At which biaxial strain in the (10-10) plane does the band gap of Cs3AgO (P6_3/mmc) come to 1.91 eV, within 0.01 eV? We answer this with mBJ runs in VASP 6.6.1. We take structures that were relaxed beforehand with PBEsol, not with the method of these calculations. The only settings we can calculate are -3, -2, -1 and 0 %.

We start at -3 % and get 1.87 eV. At the extreme setting tried first, the value is too low, so only one direction is open. The next run takes -1 % and returns 1.95 eV. A straight line through the last two runs reaches the target at about -2.0 %. The nearest available setting is -2 %, and it gives 1.91 eV. This is within the tolerance, so the search stops here.